# Finding the share of Co replaced by Ir at which MnCoGe2 (P6/mmm) reaches a given density of states near the Fermi level

Here it is shown how the share of Co replaced by Ir can be found at which the density of states near the Fermi level of MnCoGe2 (P6/mmm) equals 0.673 states/eV per atom to within 0.008 states/eV per atom. Each run is a calculation with PBEsol in VASP 6.6.1. The choice of settings is limited, since a run can be set up only at 0, 33.3, 66.7 and 100 %.

The first run is made at 100 %, and a value of 0.518 states/eV per atom is obtained. A value that is too low was found at the first setting, which lies at the edge of the available range. All remaining candidates are on one side of it. 66.7 % is therefore chosen, and the result is 0.598 states/eV per atom.

A linear estimate from the last two runs puts the target at about 35 %. Since the nearest setting that can be used is 33.3 %, the next run is made there. It gives 0.639 states/eV per atom. From the last two runs, a straight line gives about 6 % for the target. The closest available setting, 0 %, is chosen, and 0.674 states/eV per atom is found. This is within the tolerance, so the search is complete.